The task is to find, among 10 crystals that contain silicon, one with an effective hole mass of 1.00 mₑ ± 0.03 mₑ. Candidates are calculated one after another with r2SCAN in VASP 6.6.1. Before these calculations, the crystal structures had been relaxed with PBEsol.

Before the search starts, the band gap of the candidates is already available from earlier calculations. The values are collected here.

| candidate | structure | band gap (eV) |
|---|---|---|
| ZrHfSi2S8 | I-4m2 | 2.0 |
| Ti2Pt2SiGe | R3m | 1.1 |
| SiSn3O8 | Immm | 2.1 |
| SiSnSe4 | C2 | 1.3 |
| Si3Ge3N8 | Cc | 3.9 |
| TiNiSi | half-Heusler | 0.9 |
| Li4Ti2SiPbO10 | P-4m2 | 2.3 |
| ScInSi2O7 | C2 | 4.3 |
| Si3SnO8 | Immm | 4.4 |
| Si2GeSnO8 | Pm | 3.0 |

In earlier results for crystals that contain silicon, those with a larger band gap mostly also had a larger effective hole mass. This trend is used to decide which candidate to try next. The first run is for ScInSi2O7 and gives 2.30 mₑ. The result lies above the target, which points to a smaller band gap. The next candidate is TiNiSi, with 0.9 eV, and it gives 1.03 mₑ. With this the search is complete. This crystal meets the target of 1.00 mₑ within the tolerance.